Among 8 films that contain chromium, we look for one that reaches a net spin moment per atom of 1.682 μB, within 0.080 μB, calculating each candidate with LDA in CP2K. PBEsol provides the relaxed crystal structures that these calculations start from.

Earlier calculations provide the following values of the density of states near the Fermi level for the candidates.

<table>
<tr><th>candidate</th><th>crystal structure</th><th>film</th><th>DOS within 0.2 eV of the Fermi level (states/eV per atom)</th></tr>
<tr><td>CrSb(10-10)</td><td>NiAs type</td><td>3.4 Å</td><td>1.00</td></tr>
<tr><td>MnCrTe2(11-20)</td><td>P-3m1</td><td>8.2 Å</td><td>0.55</td></tr>
<tr><td>CrMoSi2(001)</td><td>P2_1</td><td>4.7 Å</td><td>0.88</td></tr>
<tr><td>Cr2SbTe(11-20)</td><td>P-6m2</td><td>4.0 Å</td><td>0.60</td></tr>
<tr><td>CrTe(10-10)</td><td>NiAs type</td><td>3.5 Å</td><td>0.35</td></tr>
<tr><td>CrB(001)</td><td>Cmcm</td><td>4.3 Å</td><td>0.79</td></tr>
<tr><td>Cr6Co(111)</td><td>–</td><td>11 Å, Co at the surface</td><td>1.21</td></tr>
<tr><td>ZrCrCN(11-20)</td><td>P3m1</td><td>9.1 Å</td><td>0.75</td></tr>
</table>

The choice follows a trend from earlier results for films that contain chromium: those with a higher density of states near the Fermi level mostly have a smaller net spin moment per atom.

1. Starting with ZrCrCN(11-20), we find a net spin moment per atom of 0.000 μB.
2. Too low, so we pick a crystal with a lower density of states near the Fermi level, namely CrTe(10-10) at 0.35 states/eV per atom. It yields 1.989 μB.
3. Too high, so we pick a crystal with a higher density of states near the Fermi level, namely MnCrTe2(11-20) at 0.55 states/eV per atom. It yields 1.907 μB.
4. This is too high, so the next candidate has a higher density of states near the Fermi level: Cr2SbTe(11-20), with 0.60 states/eV per atom. It gives 1.645 μB.

This crystal is therefore the one the search looks for.